Which of 10 crystals of space group C2/m has a Young's modulus of 48 GPa, within 2 GPa? To answer this, we run r2SCAN+D3(BJ) calculations in the unnamed plane-wave code, one candidate at a time.

The table below lists the volume per atom for each candidate, taken from earlier calculations.

```
candidate    volume per atom (Å³)
ZrHf2Te2S4                   26.2
NbMoS4                       18.7
ZrHf2Se2S4                   23.6
P2Te3                        25.8
TiSn2Te2S4                   25.9
La2AlGaO6                    11.2
ZnCdCl4                      22.9
BiAsTe3                      32.0
HfPtS4                       20.9
Hg3Bi2S2Cl8                  26.7
```

To choose the next candidate, I rely on earlier results for crystals of space group C2/m: those with a larger volume per atom mostly have a lower Young's modulus. We begin the search with Hg3Bi2S2Cl8. Its Young's modulus comes out as 31 GPa. Because the result is too low, we move to a smaller volume per atom and choose ZrHf2Se2S4 (23.6 Å³). Its result is 61 GPa. From a linear estimate based on the last two results, we expect the target near a volume per atom of 24.9 Å³. The nearest remaining candidate is P2Te3, at 25.8 Å³, which yields 59 GPa. Since the last value is too high, the next candidate is ZrHf2Te2S4, with a larger volume per atom of 26.2 Å³. We obtain 48 GPa. This matches 48 GPa within the tolerance, so the search ends here after four runs.